### Target mean nearest-neighbour distance of Nb3CoAgMo3 (R3): search over the biaxial strain in the (0001) plane

The aim is to find the biaxial strain in the (0001) plane at which the mean nearest-neighbour distance of Nb3CoAgMo3 (R3) reaches 2.5541 Å within 0.0007 Å. Each run uses PBE in VASP 6.6.1. Only the settings -0.75, 0, +0.75 and +1.5 % are available for calculation.

Run 1 is at 0 % and gives 2.5484 Å. The search has so far given a value that is too low. We used the fact that stretching a crystal usually moves its atoms apart to choose the next setting. That setting is +1.5 %. The result is 2.5546 Å.

This result matches the target of 2.5541 Å within the tolerance. The search ends here, after two runs. Exactly 2.5541 Å corresponds to about +1.379 % when interpolated between the runs.